Of 11 crystals that contain germanium, the one whose mean nearest-neighbour distance equals 2.63 Å to within 0.04 Å is to be identified. Calculations are done singly, with PET-MAD-S 1.6 using UPET 0.3.1. The candidates and their known values of the mean atomic mass are listed below.

| candidate | mean atomic mass (u) |
|---|---|
| MgGeSn2N4 (I-4) | 48.8 |
| Ru4GeSn3 (R3) | 104.1 |
| Mg4SiGe3N8 (P1) | 28.5 |
| GeSn4Te5 (R-3m) | 118.5 |
| NiRuGe4 (R-3m) | 75.0 |
| Cd2Ge2As3P (C2) | 78.2 |
| Cu2GeS3 (Cc) | 49.3 |
| Hf3Rh3SiGe2 (P-6) | 113.1 |
| MoGeO2 (R-3m) | 50.1 |
| CuGe3Te4 (Cmmm) | 99.0 |
| Zr4GeSb7 (Pm) | 107.5 |

Previous results for crystals that contain germanium point to a common tendency, namely that a higher mean atomic mass mostly accompanies a larger mean nearest-neighbour distance. This informs the choice.

The first calculation, for MgGeSn2N4, yielded 1.99 Å. The result falls short of the target. The next candidate is therefore CuGe3Te4, whose mean atomic mass is higher at 99.0 u. Its result was 2.88 Å. The straight line through the two latest results met the target at a mean atomic mass of about 84.9 u, and Cd2Ge2As3P, at 78.2 u, was the nearest candidate left. It gave 2.44 Å. The search ends here without a match. On the results so far and the rule that guided the search, the wanted crystal should have a mean atomic mass between 78.2 u and 99.0 u, yet none of the untried candidates falls in that range. The closest result was that of Cd2Ge2As3P, at 2.44 Å.